Among 12 crystals of four elements, I looked for one with a net spin moment per atom of 0.7 μB (within 0.1 μB), calculating the candidates one after another with r2SCAN in VASP. The crystal structures were relaxed beforehand with PBEsol.

For each candidate, the density of states near the Fermi level is known from previous calculations and is shown below.

```
candidate           DOS within 0.2 eV of the Fermi level (states/eV per atom)
Co3NiPtRu5 (P4mm)                                                         1.1
Mn2GaNiN (P4/mmm)                                                         0.6
MnGa2Pt4Re (R-3m)                                                         0.5
NbCr2AlSe6 (R3)                                                           0.2
Mn6SiSnC2 (P4/mmm)                                                        0.8
MnFeCo5Pt (Pmmm)                                                          0.6
TiFeSb2O6 (Pmm2)                                                          0.1
GdMn2AlAs (I4mm)                                                          0.6
MnFeCoNi (Pmm2)                                                           0.7
MnAl2Pt4Ir (R-3m)                                                         0.5
TiAlSb2O6 (Pmm2)                                                          0.1
ZrRuPb2O6 (I4/m)                                                          0.3
```

In earlier results for crystals of four elements, those with a higher density of states near the Fermi level have mostly had a larger net spin moment per atom as well, and this guides the choice here.

For the first candidate, GdMn2AlAs, the calculated net spin moment per atom is 2.4 μB. Being too high, this calls for a candidate with a density of states near the Fermi level that is lower. TiFeSb2O6, at 0.1 states/eV per atom, gives 0.4 μB. A straight line through the last two results puts the target at a density of states near the Fermi level of about 0.2 states/eV per atom. Of the remaining candidates, NbCr2AlSe6 comes closest at 0.2 states/eV per atom, and it gives 0.4 μB. That is too low, so the next candidate should have a density of states near the Fermi level that is higher: ZrRuPb2O6, with 0.3 states/eV per atom. It gives 0.2 μB. For ZrRuPb2O6 the value went the wrong way despite the rule of thumb, which shows that the density of states near the Fermi level alone does not decide the outcome. Even so, the search goes on. As the result lies below the target, the search continues with MnGa2Pt4Re, where the density of states near the Fermi level is higher at 0.5 states/eV per atom, and obtains 0.8 μB. This is the crystal we were looking for, so the search stops here.